Which of 13 sheets that contain selenium has an energy above the bulk of 0.45 J/m², within 0.01 J/m²? The energy above the bulk is calculated with r2SCAN+D3(BJ) in VASP 6.6.1, one candidate at a time.

Previous calculations provide the following layer spacing for the candidates.

\begin{tabular}{lrr}
\hline
candidate & form & layer spacing (Å) \\
\hline
Bi2Sb2Te5Se & 3 layers & 10.36 \\
BiSbSe3 & 2 layers & 9.73 \\
Mo4Se7S & 2 layers & 6.49 \\
CuSe & 2 layers & 5.44 \\
Sn2SeS3 & 3 layers & 6.06 \\
As2Se3 & 2 layers & 6.82 \\
Hf3SeS5 & 2 layers & 5.98 \\
Zr2Se3S & 3 layers & 6.13 \\
Al8Te2Se3S3 & 2 layers & 8.30 \\
Pt4Se7S & 2 layers & 5.39 \\
CdSnTeSe & 2 layers & 8.20 \\
HfSn2SeS5 & 2 layers & 6.05 \\
Ga4In2Se3S3 & 2 layers & 8.12 \\
\hline
\end{tabular}

Earlier results for sheets that contain selenium show that those with a larger layer spacing mostly have a lower energy above the bulk. This guides the choice of candidates.

1. For Bi2Sb2Te5Se, the first candidate, the energy above the bulk is 0.30 J/m².
2. This is too low, so the next candidate has a smaller layer spacing: Ga4In2Se3S3, with 8.12 Å. It gives 0.27 J/m².
3. The result for Ga4In2Se3S3 moved away from the target, against the rule of thumb. The layer spacing alone does not decide the outcome. The search continues. Since the value is below the target, the search moves to a smaller layer spacing. Pt4Se7S, at 5.39 Å, yields 0.45 J/m².

With this result inside the tolerance, the crystal is identified and the search is complete after three runs.